## Finding the pressure that gives Cr2FeRuN (P4/mmm) a chosen lattice parameter a

Using PBEsol in VASP, we look for the pressure that brings the lattice parameter a of Cr2FeRuN (P4/mmm) to 3.759 Å, within 0.001 Å. The set of allowed settings is limited to 0, 1.5, 3 and 4.5 GPa.

The search begins with a run at 0 GPa, which gives 3.765 Å. We know that pressure usually shortens the lattice parameters. With the current value too high, this points to 3 GPa as the next setting, which gives 3.753 Å.

The last two runs define a straight line, which crosses the target at about 1.5 GPa. At 1.5 GPa, the nearest available setting, the result is 3.759 Å. That is close enough to 3.759 Å, and no further runs are needed.